The question is which pressure brings the lattice parameter c of TiCu (P4/nmm) to 5.7817 Å, within 0.0030 Å. It is answered by PBEsol calculations carried out with Quantum ESPRESSO. Runs are available at 0, 1.5, 3, 4.5 and 6 GPa and at no intermediate or further settings.

Starting at 0 GPa, the calculated value is 5.8295 Å. The result so far is too high. Since pressure usually shortens the lattice parameters, the next run used 3 GPa, which gave 5.7933 Å. The straight line through the two most recent results crosses the target at about 4.0 GPa. At 4.5 GPa, the nearest setting available, the result is 5.7807 Å. Since this is close enough to 5.7817 Å, the search is complete.